# Screening films that contain barium for a given density of states near the Fermi level

The question is which of 14 films that contain barium has a density of states near the Fermi level within 0.06 states/eV per atom of 0.96 states/eV per atom. PBEsol calculations in Quantum ESPRESSO are done for one candidate at a time.

Values of the mean nearest-neighbour distance from earlier calculations are available for the candidates and are summarised below.

```
candidate         crystal structure                     film  mean nearest-neighbour distance (Å)
BaSi2(11-20)                 P6/mmm                    8.2 Å                                2.720
BaSrRuO4(100)                  I4mm                    3.9 Å                                2.114
BaCaSi2(001)                      –   8 Å, Ba at the surface                                2.728
BaCa(110)                 CsCl type                    9.8 Å                                3.918
RbBa2Sn9(0001)                    –   8 Å, Ba at the surface                                3.152
BaMoS3(10-10)              P6_3/mmc                   17.3 Å                                2.580
BaSr2La3(11-20)                   –  12 Å, Ba at the surface                                3.588
BaTl2(11-20)               P6_3/mmc                    5.2 Å                                3.207
Ba2Ca5(100)                    C2/m                    6.6 Å                                3.782
Ba4Ca6N5(11-20)                   –   9 Å, Ba at the surface                                2.345
BaIn4(100)                   I4/mmm                    7.4 Å                                3.114
Ba2TiNbS6(10-10)              P-3m1                   11.7 Å                                2.552
BaMn2SbP(101)                     –   7 Å, Sb at the surface                                2.479
BaPtSi(001)                   P2_13                   13.3 Å                                2.592
```

Earlier results for films that contain barium show that those with a larger mean nearest-neighbour distance mostly have a higher density of states near the Fermi level. This was used to guide the choice.

The first calculation is for BaSr2La3(11-20) and gives 2.07 states/eV per atom. Because the result is too high, Ba2TiNbS6(10-10) is calculated next, as its mean nearest-neighbour distance of 2.552 Å is smaller. It gives 0.10 states/eV per atom. A straight line through the last two results puts the target at a mean nearest-neighbour distance of about 3.004 Å. Of the crystals left, BaIn4(100) comes nearest, at 3.114 Å, and gives 0.73 states/eV per atom. A straight line through the last two results puts the target at a mean nearest-neighbour distance of about 3.319 Å. Of the candidates left, BaTl2(11-20) comes nearest, with 3.207 Å, and it gives 1.22 states/eV per atom. Since the value is too high, the next candidate should have a smaller mean nearest-neighbour distance. RbBa2Sn9(0001) (3.152 Å) is chosen and gives 0.96 states/eV per atom. The search ends here, as this crystal fits the target. In total, five runs were made.